A target ionisation energy among films that contain gallium

Using LDA in VASP 6.6.1, we calculate the ionisation energy of 12 films that contain gallium one at a time until one lies within 0.1 eV of 5.3 eV. Known values of the band gap from earlier calculations are given for all candidates in the table below.

```
candidate,crystal structure,film,band gap (eV)
Al2Ga5In3N10(11-20),–,"8 Å, Al at the surface",1.1
GaAgO2(11-20),P3m1,4.6 Å,1.1
AlGa2Sb3(11-20),P3m1,8.6 Å,0.5
Ga2S3(100),Imm2,7.3 Å,2.2
Ga3SbAs2(10-10),–,"10 Å, Sb at the surface",0.2
MgGaInO4(11-20),R3m,5.0 Å,1.6
Ga3As2N(11-20),P3m1,5.6 Å,0.6
GaBSbAs(11-20),R3m,3.8 Å,1.1
Li3AlGa2O6(100),C2/m,8.6 Å,2.1
Ga2GeTe(11-20),R3m,8.3 Å,0.5
La2AlGaO6(11-20),R-3,5.4 Å,3.3
AgGaS2(110),I-42d,4.0 Å,2.5
```

Earlier results for films that contain gallium suggest a rule. Those with a larger band gap mostly show a higher ionisation energy, and this steers the choice. We start with Li3AlGa2O6(100) and obtain an ionisation energy of 5.5 eV. The result exceeds the target. We pick a crystal with a smaller band gap, MgGaInO4(11-20) at 1.6 eV, and obtain 6.1 eV. With MgGaInO4(11-20) the result got worse, contrary to the rule of thumb. This shows that the band gap is only a rough guide. We continue. Since the value is above the target, the next choice is Ga3As2N(11-20), whose band gap is smaller at 0.6 eV. The result is 5.3 eV. This crystal meets the target of 5.3 eV, and the search stops here.